# Exercise: the strain along [11-20] under uniaxial stress that gives TaWSe3S (P3m1) a chosen density

At what strain along [11-20] under uniaxial stress is the density of TaWSe3S (P3m1) equal to 8.97 g/cm³, within 0.01 g/cm³? We answer with PBE+D3(BJ) runs in the unnamed plane-wave code. Only the settings -3, -2, -1 and 0 % can be used for runs.

A first run at −1 % yields 8.86 g/cm³. Because stretching a crystal usually lowers its density, a result that is too low calls for −3 % next. It gives 8.98 g/cm³.

The run at −3 % gives 8.98 g/cm³, close enough to 8.97 g/cm³. That ends the search after two runs. To hit 8.97 g/cm³ exactly, interpolation between the runs suggests about −2.83 %.